# Search for a prescribed band gap among crystals of space group C222

Among 9 crystals of space group C222, we seek one with a band gap of 4.2 eV ± 0.2 eV, computing candidates in turn with PBEsol using VASP.

Previously calculated formation energies of the candidates are given below.

| candidate | formation energy (eV/atom) |
|---|---|
| Hf3SnO8 | -3.15 |
| Y2Sc5GaN8 | -1.70 |
| GeC2O6 | -1.02 |
| SiGeSn2 | 0.19 |
| Mg12Co5Ni | 0.04 |
| TiSn2O6 | -1.89 |
| Zn3Te2Se | -0.47 |
| ScHfV2Al4Sb4 | -0.20 |
| Ti8CN3 | -1.27 |

Earlier results for crystals of space group C222 show that a higher formation energy mostly goes with a smaller band gap, which guides the choice. For Mg12Co5Ni, the first candidate, the band gap is 0.0 eV. This is too low, so a crystal with a lower formation energy follows: TiSn2O6 (-1.89 eV/atom), giving 2.9 eV. Joining the last two results by a straight line gives a formation energy of about -2.76 eV/atom for the target. Hf3SnO8, with -3.15 eV/atom, is nearest and gives 4.1 eV. This is the crystal sought, found after three runs.